Task: find which of 13 crystals that contain aluminium has an elastic constant C11 of 103.18 GPa, within 9.00 GPa. The elastic constant C11 is calculated for one candidate at a time with PBEsol in VASP 6.6.1.

From earlier calculations, the candidates have the following values of formation energy:

| candidate | structure | formation energy (eV/atom) |
|---|---|---|
| Al7Sb2As2P3 | R3m | −0.34 |
| AlB3N4 | P-43m | −1.12 |
| CaAl6 | Pm-3m | 0.53 |
| BeAl2SiN4 | I-42m | −1.40 |
| Al3Sb2As | P3m1 | −0.19 |
| Al3As2P | P3m1 | −0.47 |
| AlIn3P4 | P3m1 | −0.27 |
| AlIn4Sb5 | I-4m2 | −0.07 |
| Al2InSb3 | I-4m2 | −0.09 |
| MgAl2S4 | spinel | −1.23 |
| LaAl2 | cubic Laves | −0.51 |
| ZnAlAsS | R3m | −0.62 |
| KAlSi | half-Heusler | 0.36 |

Earlier results for crystals that contain aluminium indicate that those with a higher formation energy mostly have a lower elastic constant C11, and the search uses this.

First, KAlSi is calculated. Its elastic constant C11 is 92.77 GPa. The result lies below the target, so the search moves to a lower formation energy. AlIn4Sb5, at −0.07 eV/atom, gives 77.44 GPa. Against the rule of thumb, AlIn4Sb5 moved the result away from the target. Formation energy alone does not decide, and the search goes on. Since the value is too low, the next candidate is Al3Sb2As, whose formation energy is lower (−0.19 eV/atom). Result: 103.98 GPa. The search stops here, since this crystal matches 103.18 GPa.